**Dependence of the mean nearest-neighbour distance of Cu3AsS4 (P-43m) on biaxial strain in the (001) plane**

The task is to locate the biaxial strain in the (001) plane for which the mean nearest-neighbour distance of Cu3AsS4 (P-43m) equals 2.2538 Å, with a tolerance of 0.0005 Å. All runs use PBEsol+D3 in GPAW 26.7.0. Because the runs were restricted to 0, +0.8, +1.6 and +2.4 %, intermediate settings are not considered here.

The search begins at +0.8 %, where the result is 2.2466 Å. Given that stretching a crystal usually moves its atoms apart, and that the present value is too low, the setting +2.4 % follows. Its result is 2.2537 Å. That value is acceptable, and the search is complete.